Finding the biaxial strain in the (100) plane at which MnCu2SnS4 (I-42m) reached the strain normal to the plane we wanted

What we set out to find was the biaxial strain in the (100) plane that brought the strain normal to the plane of MnCu2SnS4 (I-42m) to 0.90 % within 0.20 %, using PBE calculations in VASP. Only the settings -1.5, -0.75, +0.75 and +1.5 % are admissible for the calculations.

To begin with we ran at -1.5 %, and the result was 2.00 %. At this point the value was too high. We knew that a crystal that is stretched in a plane usually gets thinner across it, so we moved to -0.75 %, which gave 1.00 %. This was close enough to 0.90 %, so no further runs were needed.